## Selecting from films that contain oxygen a crystal of given ionisation energy

The question here is which of 11 films that contain oxygen has an ionisation energy of 5.466 eV, within 0.100 eV. The ionisation energy is calculated with r2SCAN in the unnamed code, for one candidate at a time.

Previous calculations have already established the mean nearest-neighbour distance of the candidates, and these values are listed here.

| candidate | crystal structure | film | mean nearest-neighbour distance (Å) |
|---|---|---|---|
| Ba2Sn3O8(110) | C2/m | 17.1 Å | 2.1257 |
| Bi2TeO2(101) | I4/mmm | 11.4 Å | 2.3887 |
| V2Mn2O7(010) | C2/m | 4.3 Å | 1.7714 |
| BaSrO2(11-20) | R-3m | 3.8 Å | 2.3363 |
| La3LuO6(010) | Cm | 7.7 Å | 2.2368 |
| Co2As2O7(110) | C2/m | 5.0 Å | 1.7448 |
| TeO2(100) | P2_12_12_1 | 6.4 Å | 1.8712 |
| TiO2(001) | P2_1/c | 5.0 Å | 1.8078 |
| LaTaO4(100) | I-4m2 | 6.0 Å | 1.9953 |
| ZrGe2O6(11-20) | P-31m | 9.8 Å | 1.8692 |
| Sc2TiSiO7(010) | Cm | 4.3 Å | 1.7690 |

Earlier results for films that contain oxygen show that those with a larger mean nearest-neighbour distance mostly have a lower ionisation energy. This guides the choice among the candidates. A first calculation, for ZrGe2O6(11-20), gives 7.852 eV. The value is above the target, and the next candidate is therefore La3LuO6(010), whose mean nearest-neighbour distance of 2.2368 Å is larger. Its result is 4.221 eV. Taking the last two results as lying on a straight line, one expects the target near a mean nearest-neighbour distance of 2.1108 Å. We therefore calculate Ba2Sn3O8(110), whose mean nearest-neighbour distance of 2.1257 Å is the closest left, and obtain 5.074 eV. To raise the result, a crystal with a smaller mean nearest-neighbour distance is chosen, namely LaTaO4(100) at 1.9953 Å, and it yields 5.439 eV. That agrees with 5.466 eV within the tolerance, so this crystal is the one we were looking for.